The question is which of 9 crystals that contain hafnium has a minimum direct gap of 1.619 eV, within 0.100 eV. It is answered by calculating the minimum direct gap of the candidates one by one, with r2SCAN in the unnamed code.

Earlier calculations have provided the formation energy of all candidates. They are collected in the following table.

| candidate | structure | formation energy (eV/atom) |
|---|---|---|
| HfSnO4 | I4_1/amd | -2.556 |
| NaLaHf2O6 | P4/mmm | -3.489 |
| HfSnPb2O6 | P4/mmm | -2.142 |
| HfGeO4 | C2/m | -2.700 |
| Zr2HfSnS2O6 | Fmm2 | -2.708 |
| MgHfIn2O6 | P-3m1 | -2.432 |
| Ba2SrHf3O9 | P4/mmm | -3.641 |
| Hf3Sn3N8 | P-6 | -0.738 |
| HfO2 | P4_2/mnm | -3.761 |

Among crystals that contain hafnium, a higher formation energy has mostly been found together with a smaller minimum direct gap in earlier results. The search is guided by this rule.

The first candidate is Zr2HfSnS2O6, for which a minimum direct gap of 2.590 eV is obtained. A higher formation energy should bring the value down, so MgHfIn2O6 is chosen, with -2.432 eV/atom. Its result is 1.936 eV. By a linear estimate through the last two points, a formation energy of about -2.298 eV/atom would be needed. Of the candidates not yet calculated, HfSnPb2O6 comes nearest, at -2.142 eV/atom, and its result is 2.998 eV. For HfSnPb2O6, the result moved away from the target rather than towards it. It can be seen that formation energy is not the only thing that matters. The search is therefore carried on. A higher formation energy should bring the value down, so Hf3Sn3N8 is chosen, with -0.738 eV/atom. Its result is 1.581 eV. Since the result is close enough to the target, 1.619 eV, this crystal is taken as the answer.